### Finding a target effective hole mass among crystals of space group Cm

This section looks for an effective hole mass of 1.23 mₑ, within 0.05 mₑ, among 9 crystals of space group Cm. We compute the effective hole mass of each candidate separately, with PBEsol in VASP.

Earlier calculations provide the minimum direct gap for each candidate, as listed in the table.

| candidate | minimum direct gap (eV) |
|---|---|
| Hf2N2O | 2.043 |
| Al2Ga2SbAsP2 | 0.505 |
| YAs3O8 | 1.878 |
| AlGa7N8 | 2.126 |
| K4AgAuBiSb | 1.175 |
| B6Sb5As | 1.044 |
| CsNa3Se6 | 0.805 |
| Al12BiSb4AsP6 | 0.479 |
| Al5In3Sb4As2P2 | 0.455 |

Earlier results for crystals of space group Cm show that those with a larger minimum direct gap mostly have a larger effective hole mass. This guides the choice of candidate.

For Al5In3Sb4As2P2, the first candidate, the effective hole mass is 0.18 mₑ.

This is too low. So a crystal with a larger minimum direct gap is next: YAs3O8, with a minimum direct gap of 1.878 eV. It gives 2.01 mₑ.

From the last two results, a linear estimate gives a minimum direct gap of about 1.271 eV. Among the remaining crystals, K4AgAuBiSb is nearest, at 1.175 eV. The calculation gives 1.20 mₑ.

This crystal meets the target of 1.23 mₑ. No more candidates need testing.